The search concerns Cu2ZnSnSe4 (I-42m) and asks which biaxial strain in the (001) plane brings its density to 5.33 g/cm³, within 0.01 g/cm³. The answer is obtained from MACE-MPA-0 calculations in MACE. Calculations are available only at 0, +1.5, +3 and +4.5 %.

A first calculation at 0 % yields 5.44 g/cm³. Because stretching a crystal usually lowers its density, a value that is too high points to +3 % as the next setting. This run gives 5.33 g/cm³. This lies within the tolerance, and no further runs are required.